I am looking for a crystal among 10 crystals of space group R-3m that contain silver whose mean nearest-neighbour distance is 2.89 Å, within 0.04 Å. Each candidate is calculated in turn with SevenNet-l3i5 in SevenNet.

The following table gives the known mean atomic mass for every candidate.

| candidate | mean atomic mass (u) |
|---|---|
| SrAg4As2 | 95.6 |
| GaFe2Ag4Si | 80.1 |
| Al3GaAg4O8 | 44.4 |
| YAgO2 | 57.2 |
| NiAg | 83.3 |
| AgAsSe2 | 85.2 |
| AgHF2 | 36.7 |
| ScAgF4 | 38.1 |
| Al2Cu3Ag3 | 71.0 |
| SrAg4Bi2 | 133.9 |

For crystals of space group R-3m that contain silver, earlier results suggest that a higher mean atomic mass mostly goes with a larger mean nearest-neighbour distance, and the choice of candidates follows this. NiAg is calculated first and gives 2.74 Å. Below target. The next choice is SrAg4As2, with a higher mean atomic mass of 95.6 u, giving 2.80 Å. Too low, so I pick SrAg4Bi2, whose mean atomic mass is higher at 133.9 u. Its result is 2.99 Å. Summary after three runs: the search found no crystal. With 2.89 Å as the target, the search rule and the results in hand place the wanted mean atomic mass between 95.6 u and 133.9 u, and no remaining candidate has a value there. The closest result was 2.80 Å, for SrAg4As2.